For HfTa2Mo3C6 (Pm), we searched for the share of Mo replaced by W yielding a lattice parameter a of 5.4518 Å within 0.0010 Å, with each run calculated at the PBE level in CP2K 2026.2. Runs can be carried out only at 0, 33.3, 66.7 and 100 %, with no intermediate settings.

A first calculation at 0 % gives a value of 5.4557 Å.

With the first run placed at one end of the range of settings and its result too high, all remaining candidates lie on a single side. Among them, 33.3 % comes next, and it gives 5.4517 Å.

This value is within the tolerance, so the search ends after two runs.

Interpolated between the runs, the setting giving precisely 5.4518 Å lies at about 32.5 %.